# Which of the crystals of two elements has the wanted density

Which crystal, of 10 crystals of two elements, reaches a density of 2.60 g/cm³, within 0.50 g/cm³? Candidates are calculated singly with PBE in the unnamed plane-wave code. Known mean atomic mass of the candidates:

| candidate | mean atomic mass (u) |
|---|---|
| NaB (rock salt) | 17 |
| Y2Te (I4/mmm) | 102 |
| AuRh2 (I4/mmm) | 134 |
| NaRh (Cmmm) | 63 |
| CuO (P2_1/c) | 40 |
| TaSi2 (Fddd) | 79 |
| Al2P3 (Amm2) | 29 |
| TaAs3 (I4_1/amd) | 101 |
| TiW2 (CdI2 type) | 139 |
| Si4N (P-6m2) | 25 |

Earlier results for crystals of two elements show that those with a higher mean atomic mass mostly have a higher density. This guides the choice of candidate. The first candidate is NaRh, with a density of 6.29 g/cm³. That is too high, so the next candidate has a lower mean atomic mass: Si4N, at 25 u. It gives 2.21 g/cm³. The result lies within the tolerance, so this is the crystal being sought.